## Searching crystals that contain potassium for a target density of states near the Fermi level

We calculate the density of states near the Fermi level of 8 crystals that contain potassium with LDA in SIESTA 5.4.2, one candidate at a time, until one comes within 0.020 states/eV per atom of 0.743 states/eV per atom. The structures used here were relaxed beforehand with PBEsol.

We already have the mean atomic mass of all candidates. Here it is:

| candidate | structure | mean atomic mass (u) |
|---|---|---|
| KMnFeAs2 | Cmme | 59.9 |
| KTiSe2 | R3m | 61.2 |
| K2MnAgF6 | Fm-3m | 35.5 |
| K2MnCoF6 | P4/mmm | 30.6 |
| KVCuN2 | P-4m2 | 36.3 |
| K2AgRuF6 | Fm-3m | 40.1 |
| K2Sn2TeC | P3m1 | 75.9 |
| KC8 | P6/mmm | 15.0 |

Earlier results for crystals that contain potassium show that those with a higher mean atomic mass mostly have a higher density of states near the Fermi level. This guides which candidate to try next. Our first calculation is for KVCuN2, with a result of 0.480 states/eV per atom. Below target. Going to a higher mean atomic mass, we calculate KMnFeAs2 (59.9 u) and get 0.703 states/eV per atom. From the last two results, a linear estimate gives a mean atomic mass of about 64.1 u. KTiSe2, at 61.2 u, is the closest remaining candidate, and the calculation gives 0.573 states/eV per atom. The rule of thumb did not hold for KTiSe2, whose result moved away from the target. So mean atomic mass alone does not decide it. Since we fell short, the next choice is K2Sn2TeC, with a higher mean atomic mass of 75.9 u. Its result is 0.754 states/eV per atom. Since the value is within the tolerance, this is the crystal the search was meant to find.